## Candidates among crystals that contain sulfur for a specified maximum zone-centre phonon frequency without LO shift

Which of 8 crystals that contain sulfur has a maximum zone-centre phonon frequency without LO shift of 184 cm⁻¹, within 9 cm⁻¹? I calculate the maximum zone-centre phonon frequency without LO shift one candidate at a time with vdW-DF-cx in VASP.

The table shows the mean atomic mass, which is known for all candidates.

\begin{tabular}{lrr}
\hline
candidate & structure & mean atomic mass (u) \\
\hline
CdPbS2 & P4/mmm & 95.93 \\
SnPbSeS & R3m & 109.24 \\
MoTeS & R3m & 85.20 \\
Zn2TeS & R3m & 72.60 \\
MgS & wurtzite & 28.18 \\
CdSnS2 & P4/mmm & 73.81 \\
ZrS2 & CdI2 type & 51.78 \\
SiS2 & CdI2 type & 30.74 \\
\hline
\end{tabular}

Guide for the choice: in earlier results for crystals that contain sulfur, crystals with a higher mean atomic mass have mostly had a lower maximum zone-centre phonon frequency without LO shift. Starting with CdSnS2, I obtain 199 cm⁻¹. Above the target, so the next candidate should have a higher mean atomic mass. MoTeS, at 85.20 u, gives 408 cm⁻¹. Against the rule of thumb, MoTeS moved the value away from the target. The mean atomic mass does not decide everything. Since the result was too high, we chose SnPbSeS, with a higher mean atomic mass (109.24 u). Its result was 189 cm⁻¹. That puts it within the tolerance of the target, so this is the crystal sought, found after three runs.